The question is which of 14 crystals that contain indium has a band gap of 3.18 eV, within 0.10 eV. I calculated the band gap one candidate at a time with WC in GPAW 26.7.0. The crystal structures come from a prior PBEsol relaxation.

These are the candidates and their mean atomic mass, which I already had.

| candidate | structure | mean atomic mass (u) |
|---|---|---|
| GaInS3 | C2/m | 56.14 |
| LaInNi2O6 | R3 | 46.71 |
| GaInO3 | P6_3/mmc | 46.51 |
| InCu2Ag | F-43m | 87.45 |
| InHgO2 | R-3m | 86.85 |
| In4NiAg6Au | Cm | 113.51 |
| InCo3O6 | R3 | 38.76 |
| InNiCu | P3m1 | 79.02 |
| InCuO2 | R-3m | 52.59 |
| InPbI3 | Cmcm | 140.54 |
| GaIn2P3 | I-4m2 | 65.38 |
| InPO4 | P3_121 | 34.96 |
| GaInP2N4O2 | P1 | 33.45 |
| InP | zinc blende | 72.90 |

I chose the next candidate using a trend from earlier results: for crystals that contain indium, a higher mean atomic mass mostly means a smaller band gap.

The first candidate is InCuO2, and its band gap comes out as 0.36 eV. That is too low. The next candidate has a lower mean atomic mass. It is GaInP2N4O2, at 33.45 u, and it gives 3.08 eV. This crystal is the one I was searching for.